Which of 9 films that contain arsenic has an ionisation energy of 5.082 eV, within 0.100 eV, is examined here with PBEsol in GPAW 26.7.0, the ionisation energy being calculated for one candidate at a time. Values of the mean nearest-neighbour distance are available from earlier calculations for all candidates and are collected in the table below.

\begin{tabular}{lrrr}
\hline
candidate & crystal structure & film & mean nearest-neighbour distance (Å) \\
\hline
CaAs(10-10) & P-62m & 4.5 Å & 2.69 \\
K4ZnAsP(11-20) & R3m & 14.1 Å & 2.79 \\
Al5Sb3As2(11-20) & – & 11 Å, As at the surface & 2.53 \\
AlGa2Sb2As(11-20) & P3m1 & 4.2 Å & 2.52 \\
Al4AsP3(010) & Cm & 7.8 Å & 2.35 \\
Al5As4P(100) & Imm2 & 4.0 Å & 2.37 \\
In3AsN2(100) & Imm2 & 5.6 Å & 2.19 \\
B3AsP2(11-20) & P3m1 & 9.8 Å & 1.94 \\
InAs(10-10) & wurtzite & 11.1 Å & 2.60 \\
\hline
\end{tabular}

Earlier results indicate that, within films that contain arsenic, the ionisation energy mostly falls as the mean nearest-neighbour distance rises: those with a larger mean nearest-neighbour distance have a lower ionisation energy. The search was directed on this basis.

The search is begun with Al5As4P(100), giving 5.735 eV. To lower the result, a crystal with a larger mean nearest-neighbour distance is selected: AlGa2Sb2As(11-20) (2.52 Å). Its calculation yields 5.100 eV. The target of 5.082 eV is reached within the tolerance, and the search was completed after two runs with this crystal.